This search looks for the biaxial strain in the (0001) plane that gives Al3P2N (P3m1) a mean nearest-neighbour distance of 2.0837 Å, within 0.0020 Å. All runs use SevenNet-l3i5+D3(BJ) in SevenNet. The available settings are -3, -1.5, 0 and +1.5 %. No others can be run.

First setting 0 %. The value comes out as 2.1072 Å.

Stretching a crystal usually moves its atoms apart. The value so far is too high. So -1.5 % is tried next. It gives 2.0949 Å.

The last two points on a straight line give about -2.9 % for the target. The run goes to -3 %, the nearest option, and gives 2.0836 Å.

This is within the tolerance. The search ends here.